The task is to find a share of Al replaced by Ga for AlN (wurtzite). At that share of Al replaced by Ga, the Poisson's ratio should be 0.2380, within 0.0008. Calculations with MACE-MPA-0 in MACE 0.3.16 answer this. The settings at which a calculation may be performed are restricted to 0, 33.3, 66.7, 83.3 and 100 %.

The search begins at 33.3 %. There the value is 0.2454.

Too high so far. One point cannot show the trend. The next run is at 0 %, and it gives 0.2459.

The last step went the wrong way. So the next run is on the other side, at 66.7 %. It gives 0.2379.

This is within the tolerance. The search ends here.

Exactly 0.2380 lies at about 66.3 %. This follows from interpolating between the runs.